# The pressure at which KNaH4N2 (Pm) attains a specified volume per atom

The volume per atom of KNaH4N2 (Pm) is to be brought to 10.28 Å³, within 0.10 Å³, by adjusting the pressure. All runs use r2SCAN in VASP 6.6.1. Calculations are available only at the following settings: 0, 1.5, 3 and 4.5 GPa.

Starting at 0 GPa, the value obtained is 12.12 Å³. At this stage the result is too high. It is known that pressure lowers the volume per atom. The search therefore moves to 3 GPa, where the value is 10.30 Å³. With this result inside the tolerance, the search stops.